Calculations with PBEsol in Quantum ESPRESSO serve to determine the biaxial strain in the (0001) plane at which WSiC2 (P3m1) reaches a density of 8.317 g/cm³, within 0.010 g/cm³. Calculations can be carried out only at the following settings: 0, +0.75, +1.5 and +2.25 %.

At +2.25 %, the first run gives 8.224 g/cm³. Physically, stretching a crystal usually lowers its density. The value so far being too low, the next run uses +0.75 % and produces 8.404 g/cm³. From a linear estimate through the last two runs, the target lies near +1.47 %. The run at +1.5 %, the closest available, gives 8.313 g/cm³. This meets the target of 8.317 g/cm³ within the tolerance, and no further runs are needed after three runs.